## A target minimum direct gap among crystals of space group C2/m

The question is which of 11 crystals of space group C2/m has a minimum direct gap of 0.9 eV. A tolerance of 0.1 eV is allowed. Each candidate is calculated one at a time with r2SCAN in VASP 6.6.1. The following table shows the mean atomic mass for each candidate. These values are known in advance.

\begin{tabular}{lr}
\hline
candidate & mean atomic mass (u) \\
\hline
ZnCd5Se6 & 91.77 \\
Cd2Pb3Se5 & 124.13 \\
Mg2Ge3O8 & 30.35 \\
Pb6Te2SeS3 & 139.46 \\
KTlO & 86.49 \\
Zr3SnO8 & 43.36 \\
Zn2As2O7 & 35.69 \\
SiGe & 50.36 \\
HfWO5 & 63.19 \\
TlAu3S2 & 143.23 \\
CaH2CClO3 & 17.19 \\
\hline
\end{tabular}

For crystals of space group C2/m, mean atomic masses and minimum direct gaps mostly move in opposite directions in earlier results. So a higher mean atomic mass points to a smaller minimum direct gap. The choice follows this rule.

1. We start with CaH2CClO3. The result is 4.1 eV.
2. Too high. The next candidate needs a higher mean atomic mass. We take Cd2Pb3Se5, at 124.13 u. The result is 1.5 eV.
3. The value is too high. We choose TlAu3S2, whose mean atomic mass is higher, at 143.23 u. It returns 0.9 eV.

This crystal meets the target of 0.9 eV. The search stops here.